The task is to find, among 11 crystals of the CsCl type, a crystal with a maximum zone-centre phonon frequency without LO shift of 220 cm⁻¹, give or take 6 cm⁻¹. We compute the candidates one by one with SevenNet-0 in SevenNet.

For each candidate, the volume per atom is known from earlier calculations:

| candidate | volume per atom (Å³) |
|---|---|
| MgAg | 18.628 |
| MnRh | 14.072 |
| HfCo | 15.700 |
| CoSi | 10.778 |
| AlCo | 11.636 |
| NbMo | 17.022 |
| InPd | 18.109 |
| CoCu | 11.470 |
| TiFe | 12.911 |
| NiB | 7.910 |
| TiMo | 15.823 |

For crystals of the CsCl type, those with a larger volume per atom mostly have a lower maximum zone-centre phonon frequency without LO shift. We use this to choose the next candidate. The search begins with TiMo. The result is 154 cm⁻¹. Too low. Next is TiFe, whose volume per atom is smaller, at 12.911 Å³. The result is 217 cm⁻¹. That matches 220 cm⁻¹. The search ends after two runs.